Which of 10 antimony-doped crystals has a substitution energy of 4.20 eV, within 0.10 eV? To find out, we calculate the substitution energy for one candidate after another with PET-OMat-S in UPET. We start from the change in volume per atom of each candidate, which earlier calculations provide, as shown in the following table.

| candidate | crystal structure | defect | change in volume (%) |
|---|---|---|---|
| Si3N4 | P6_3/m | Sb-doped, cell of 28 atoms | 4.33 |
| MgZnSn2O6 | R3 | Sb-doped, cell of 40 atoms | −0.19 |
| SiGe3O8 | C2/m | Sb-doped, cell of 48 atoms | 2.84 |
| SiC | zinc blende | Sb-doped, cell of 32 atoms | 2.63 |
| LiGaSe2 | Pna2_1 | Sb-doped, cell of 32 atoms | 1.90 |
| PbSnS2 | Pmmm | Sb-doped, cell of 24 atoms | 2.53 |
| MgZn2Cd2O5 | R3m | Sb-doped, cell of 30 atoms | 0.33 |
| MoSiC2 | P-4m2 | Sb-doped, cell of 32 atoms | 1.43 |
| SiGe | P-6m2 | Sb-doped, cell of 36 atoms | 1.81 |
| Si5Ge | C2/m | Sb-doped, cell of 24 atoms | 1.84 |

Since earlier results for antimony-doped crystals show that those with a larger change in volume per atom mostly have a higher substitution energy, we let the change in volume per atom guide which candidate comes next.

The search begins with Sb-doped MgZn2Cd2O5, at 0.49 eV. Below target. A candidate with a larger change in volume per atom is taken: Sb-doped SiGe3O8, change in volume per atom = 2.84 %, giving 4.21 eV. Since the result agrees with the target value, 4.20 eV, within the tolerance, this is the crystal we wanted.